The target is an electron affinity of 4.90 eV for SnSb2Te4 (single layer), within 0.02 eV. We calculate with LDA in GPAW 26.7.0 to locate the biaxial strain in its plane that gives it. Runs are available at 0, +0.75, +1.5 and +3 % and at no other setting.

We start at 0 % and obtain 4.43 eV.

With the first run at an end setting already too low, the search continues in the one direction left open. It tries +1.5 % and obtains 4.67 eV.

A straight line through the last two runs reaches the target at about +2.94 %. The nearest available setting, +3 %, gives 4.89 eV.

That meets the target of 4.90 eV within the tolerance, and the search stops after three runs.